For 12 crystals that contain tungsten, the question is which one has a formation energy of -2.4787 eV/atom, give or take 0.0300 eV/atom. The formation energy of each candidate is calculated in turn with vdW-DF-cx in SIESTA.

Below, each candidate is shown with its mean atomic mass, which is available in advance.

| candidate | structure | mean atomic mass (u) |
|---|---|---|
| WMo2 | Fmmm | 125 |
| W4Te5S3 | Pm | 122 |
| TaVWP3 | Cm | 85 |
| TaNbW2 | P4/mmm | 160 |
| TiCu4W3 | I4mm | 107 |
| YAgW2O8 | C2/m | 58 |
| Zr3Al2W3C4 | P3m1 | 77 |
| WMoS6 | Amm2 | 59 |
| W3SnSe4S4 | Pmm2 | 93 |
| W3MoSe8 | Pm | 107 |
| NbWSi4 | Amm2 | 65 |
| WPbSe4 | P2/m | 118 |

Within crystals that contain tungsten, earlier results point to a higher formation energy for those with a higher mean atomic mass, in most cases. This serves as a guide in the search.

For W4Te5S3, the first candidate, the result is -0.2829 eV/atom. The result exceeds the target. Moving to a lower mean atomic mass, the next candidate is YAgW2O8 (58 u), which gives -2.4603 eV/atom. This is the crystal that was looked for, so the search ends here.